Target: a band gap of 1.91 eV (within 0.01 eV) for HfPbSO2 (P4/mmm). The pressure is varied and each setting is calculated with HSE06@PBE in GPAW 26.7.0. All crystal structures are those relaxed with PBEsol before the present runs. Calculations are available only at 0, 2.5, 5, 7.5 and 10 GPa.

First run: 7.5 GPa, giving 1.86 eV.

This is too low, and one run does not show which way to go, so a second run is made at 5 GPa. It gives 1.91 eV. The result lies within the tolerance, and the search stops here.